We look for a maximum atomic spin moment of 1.5 μB, within 0.1 μB, among 13 crystals of space group P-3m1. Each candidate gets its own PBEsol calculation in Quantum ESPRESSO 7.5. Earlier calculations give the density of states near the Fermi level for each candidate. The values are listed below.

```
candidate	DOS within 0.2 eV of the Fermi level (states/eV per atom)
CrCuTe2	0.319
CrAuTe2	0.374
Ni2Pt	1.567
VFeAs2	0.927
MnHgTe2	0.525
VMnSb2	0.884
CrAgTe2	0.296
NbMnAs2	0.617
MnZnTe2	0.518
Ti2CrN3	0.481
FeCoPd	0.904
CoIr2Ru3	1.046
VMnAs2	0.792
```

Earlier results for crystals of space group P-3m1 show that a higher density of states near the Fermi level mostly goes with a smaller maximum atomic spin moment. This guides the choice among these candidates.

We start with MnHgTe2, which gives 2.9 μB.

Too high. Next comes CoIr2Ru3, whose density of states near the Fermi level is higher at 1.046 states/eV per atom. Its result is 1.4 μB.

The result matches the target within the tolerance. The search ends with this crystal after two runs.